We look for a crystal with an estimated Vickers hardness of 4.75 GPa, allowing 0.08 GPa, among 10 crystals of space group Pmm2 that contain phosphorus. One candidate at a time is calculated with PET-OMat-S in UPET. Values of the bulk modulus for all candidates, known from earlier calculations, are given here.

```
candidate	bulk modulus (GPa)
Al5GaAs3P3	73
Ga6Sb5P	47
In6Sb5P	39
Al4As3P	71
Al2In2As3P	60
Al3BAsP3	90
Al2In2SbAsP2	57
AlInAsP	63
Al3In3Sb2AsP3	55
Al6Sb5P	52
```

Earlier data on crystals of space group Pmm2 that contain phosphorus show a tendency that helps here. Those with a higher bulk modulus mostly also have a higher estimated Vickers hardness, and the next candidate is chosen accordingly.

1. The first calculation, for Al3BAsP3, gives an estimated Vickers hardness of 7.69 GPa.
2. That is too high, so the next candidate has a lower bulk modulus: Al2In2SbAsP2, with 57 GPa. It gives 4.70 GPa.

With this result the search is complete, and this is the crystal that was looked for.